Among 10 crystals of space group Imm2 that contain sulfur, which one reaches a formation energy of -0.5587 eV/atom, to within 0.0400 eV/atom? Candidates are calculated one by one with PBEsol in GPAW. The candidates and their known mean atomic masses are:

| candidate | mean atomic mass (u) |
|---|---|
| Cd5TeSe2S2 | 91.17 |
| Zn5TeSe2S2 | 67.66 |
| Zn5SeS4 | 53.41 |
| Sc2GeTeSeS2 | 61.89 |
| TiNiS2 | 42.67 |
| Hg2SnTeS2 | 118.60 |
| Cd2PbS3 | 88.03 |
| Sc2GeSeS3 | 48.24 |
| Cd5Te4S | 110.45 |
| Hg5TeSe2S2 | 135.26 |

Earlier results for crystals of space group Imm2 that contain sulfur show that those with a higher mean atomic mass mostly have a higher formation energy. This guides the choice of the next candidate.

Starting with Sc2GeSeS3, the formation energy is -1.3581 eV/atom.

That is too low, so the next candidate should have a higher mean atomic mass: Hg2SnTeS2, with 118.60 u. It gives -0.2121 eV/atom.

A linear estimate from the last two results gives a mean atomic mass of about 97.32 u. The closest remaining candidate is Cd5TeSe2S2 (91.17 u). Its result is -0.5439 eV/atom.

This is the crystal that was looked for, so the search ends here.